This section asks which biaxial strain in the (0001) plane gives GaAg2 (P-62m) a mean nearest-neighbour distance of 2.7534 Å, within 0.0020 Å. Each run is a PET-OMat-S calculation in UPET. We can run calculations at -0.5, 0, +0.5 and +1 %, and at no other settings.

At 0 %, the starting point, the result is 2.7654 Å. It is well established that stretching a crystal usually moves its atoms apart. With the current value too high, the sensible next choice is −0.5 %, and it yields 2.7545 Å. Since this lies within the tolerance, no further runs are needed.